Goal: find the biaxial strain in the (0001) plane at which the volume per atom of CuCl (wurtzite) reaches 20.82 Å³, within 0.02 Å³. We run GFN1-xTB calculations in tblite. The only settings we can calculate are -1, -0.5, 0, +0.5 and +1 %.

First run at 0 %: 20.91 Å³.

So far the value is too high, and stretching a crystal usually gives it more volume. This points to -0.5 % as the next setting. It gives 20.82 Å³.

This meets the target of 20.82 Å³, so no further runs are needed.